Matching a set transverse speed of sound within crystals of space group P4/mmm

This section looks for a crystal among 10 crystals of space group P4/mmm whose transverse speed of sound is 2.999 km/s, within 0.100 km/s. Candidates are calculated one after another with PET-OMat-S in UPET 0.3.1. For each candidate, the mean nearest-neighbour distance is already known from earlier calculations:

```
candidate,mean nearest-neighbour distance (Å)
YScN2,2.359
TiCrC2,2.107
La2AlFeO6,2.064
HfZnPd6,2.772
BaGa4Au3,2.775
HgPbTe2,3.188
Sn4Te3Se,3.112
MnIn2Ni,2.760
Ba2TaFeO6,2.169
TiNbRu2,2.682
```

The choice of candidates follows a pattern seen in earlier results for crystals of space group P4/mmm: a larger mean nearest-neighbour distance mostly comes with a lower transverse speed of sound.

1. First in line is BaGa4Au3, with a transverse speed of sound of 1.383 km/s.
2. Since the value is below the target, a candidate with a smaller mean nearest-neighbour distance is chosen: YScN2, at 2.359 Å. Its result is 5.065 km/s.
3. By a linear estimate from the last two results, the target corresponds to a mean nearest-neighbour distance of about 2.592 Å. Among those left, TiNbRu2 is nearest with 2.682 Å. It gives 2.949 km/s.

This is the crystal that was looked for, so the search ends here.